The question here: at what biaxial strain in the (001) plane does the maximum zone-centre phonon frequency without LO shift of Mg2SeS (P-4m2) reach 319.36 cm⁻¹, within 0.30 cm⁻¹? We answer it with PBEsol calculations in the unnamed plane-wave code. Keep in mind that the runs are limited to -2, -1, 0, +1 and +2 %.

At 0 %, the first result is 324.47 cm⁻¹. Too high so far. A second run at +2 %, to learn the direction, gives 318.45 cm⁻¹. Since 0 % and +2 % bracket the target, the next run is at +1 %, between them, and gives 319.27 cm⁻¹. This is within the tolerance, and no further runs are needed.